For AlBPN (P3m1), we look for the biaxial strain in the (0001) plane giving a volume per atom of 11.64 Å³, accepting results within 0.04 Å³. The calculations use PBE in VASP 6.6.1. The workflow supports runs at the following settings only: -2, -1, 0, +1 and +2 %.

A first calculation at -2 % returns 11.23 Å³.

Because stretching a crystal usually gives it more volume and the current value is too low, the workflow selects -1 % as the next setting. It returns 11.42 Å³.

A straight line through the last two runs reaches the target at about +0.2 %. The nearest available setting is 0 %, which gives 11.62 Å³.

As this falls within the tolerance, the search is complete after three runs.